Finding the biaxial strain in the (001) plane at which Cd4Hg4SeS7 (Pm) reaches the wanted mean nearest-neighbour distance

The question here is at which biaxial strain in the (001) plane the mean nearest-neighbour distance of Cd4Hg4SeS7 (Pm) reaches 2.530 Å, within 0.001 Å. I answered it with Stillinger-Weber calculations in LAMMPS. I should say that runs are possible at -0.5, 0, +0.5 and +1 % and at nothing in between.

The first run, at 0 %, gave 2.535 Å.

The value so far is too high. Since stretching a crystal usually moves its atoms apart, the next setting belongs on the side that corrects this, so I tried -0.5 %, which gives 2.530 Å.

That meets the target within the tolerance, so there was no need to go further. In all, the search used two runs.